### Screening of crystals that contain nitrogen for a target Debye temperature

We sought, among 13 crystals that contain nitrogen, a crystal with a Debye temperature of 523.92 K, within 20.00 K. The Debye temperature was calculated for one candidate at a time with PBE in the unnamed code.

The volume per atom of each candidate, as known from earlier calculations, is listed in the table below.

| candidate | structure | volume per atom (Å³) |
|---|---|---|
| Hf3Pb3N8 | Imm2 | 14.7 |
| Zr3Hf3N8 | Imm2 | 13.6 |
| NbN | I4_1md | 11.0 |
| BaCa3Zn2N4 | Amm2 | 18.2 |
| Sc3HfN4 | Pm-3m | 11.5 |
| HfMoCN | P-3m1 | 11.5 |
| Hf3N4 | Fd-3m | 13.4 |
| Al2Ga3InN6 | C2/m | 9.9 |
| Sc4AlGaN6 | C2/m | 10.7 |
| VN | WC type | 8.6 |
| ScIn5N6 | Pmm2 | 15.8 |
| GaN | P6_3/mmc | 11.7 |
| Nb2WCN2 | P3m1 | 10.8 |

For crystals that contain nitrogen, earlier calculations indicate that the Debye temperature is mostly lower where the volume per atom is larger. This relation informed the order in which candidates were examined.

The first calculation, for Hf3Pb3N8, yields a Debye temperature of 345.72 K.

The value lies below the target. The next candidate, GaN, has a smaller volume per atom of 11.7 Å³ and yields 535.97 K.

This crystal meets the requirement, and no further candidates were examined.